Find which of 9 crystals of space group P-4m2 has a minimum direct gap within 0.10 eV of 3.40 eV. Each candidate is calculated in turn, using mBJ in VASP. The geometries used here come from relaxations with PBEsol.

The mean atomic mass, already known for each candidate, is listed below.

```
candidate	mean atomic mass (u)
Ba2Na2H3F3	38
ZrTiO4	34
GaInAs2	84
GaInP2	62
GaInSb2	107
AlInAs2	73
GaInN2	53
Cd4Te3Se	114
Zr2HfGeO8	47
```

We are guided by earlier results for crystals of space group P-4m2: where the mean atomic mass is higher, the minimum direct gap is mostly smaller. The calculation for GaInN2, taken first, gives 1.41 eV. The value is too low. Moving to a lower mean atomic mass, ZrTiO4 (34 u) gives 3.45 eV. That is close enough to the target, so this crystal is the answer.